The task is to find, among 12 crystals of space group R-3m, a crystal with a band gap of 2.259 eV, to within 0.100 eV. Each candidate is calculated separately with r2SCANh in VASP. The crystal structures were relaxed with r2SCAN before these calculations.

The mean atomic mass of every candidate is already known and is listed below.

```
candidate  mean atomic mass (u)
TlAsS2                     85.9
Pb2SeS                    131.4
ZrSiO4                     30.6
CaHgO2                     68.2
MgHgO2                     64.2
TlBiS2                    119.4
YTlS2                      89.4
ZrHfO4                     55.6
TlSbS2                     97.6
ZrTiO4                     33.8
Mg2ZnCdO4                  36.3
CdHgO2                     86.2
```

Earlier results for crystals of space group R-3m suggest a rule. Those with a higher mean atomic mass mostly show a smaller band gap, and this steers the choice. Starting with TlBiS2, we get 1.103 eV. We need a higher value and therefore a lower mean atomic mass. The next candidate, YTlS2 (89.4 u), yields 2.226 eV. With this result the target of 2.259 eV is met, and the search among the crystals is complete.